At which biaxial strain in the (0001) plane does the mean nearest-neighbour distance of Rb2Sn2O3 (R-3m) reach 2.3779 Å, within 0.0010 Å? Calculations with SevenNet-0 in SevenNet answer this. Sampling is restricted to -0.5, 0, +0.5 and +1 %, with nothing in between.

A first calculation at 0 % returns 2.3814 Å. It is known that stretching a crystal usually moves its atoms apart. With the current value too high, that points to -0.5 %, and the run there gives 2.3754 Å. The search ends without a match. Results for -0.5 % and 0 %, which are neighbours among the available settings, lie on either side of 2.3779 Å, yet both fall outside the tolerance. The nearer one is -0.5 %, with 2.3754 Å. Linear interpolation puts the target at roughly -0.29 %.